Target: a surface energy of 0.450 J/m², within 0.100 J/m², among 10 films with (10-10) faces. Each candidate is calculated in turn with PBE in VASP 6.6.1.

Each candidate's mean nearest-neighbour distance, as obtained in earlier calculations, is given in the table.

\begin{tabular}{lrrr}
\hline
candidate & crystal structure & film & mean nearest-neighbour distance (Å) \\
\hline
Ta2C(10-10) & CdI2 type & 13.5 Å & 2.1675 \\
InCd3(10-10) & R-3m & 5.8 Å & 2.9181 \\
MgTe(10-10) & NiAs type & 11.0 Å & 2.9419 \\
Hf2TiN3(10-10) & P-3m1 & 8.2 Å & 2.0858 \\
MnBi(10-10) & NiAs type & 7.5 Å & 2.7921 \\
Re2C(10-10) & P6\_3/mmc & 7.4 Å & 2.1056 \\
InAgO2(10-10) & R-3m & 3.9 Å & 2.0489 \\
NiS(10-10) & NiAs type & 6.0 Å & 2.3109 \\
LaCl3(10-10) & P6\_3/m & 13.2 Å & 2.9331 \\
CdTe(10-10) & wurtzite & 4.0 Å & 2.7984 \\
\hline
\end{tabular}

Earlier results for films with (10-10) faces show that those with a larger mean nearest-neighbour distance mostly have a lower surface energy, which guides the choice.

The search begins with Ta2C(10-10), at 3.611 J/m². To lower the result, MgTe(10-10) is chosen for its larger mean nearest-neighbour distance of 2.9419 Å. It gives 0.405 J/m². This is within tolerance of the target, 0.450 J/m², so this crystal is the one sought. The search took two runs.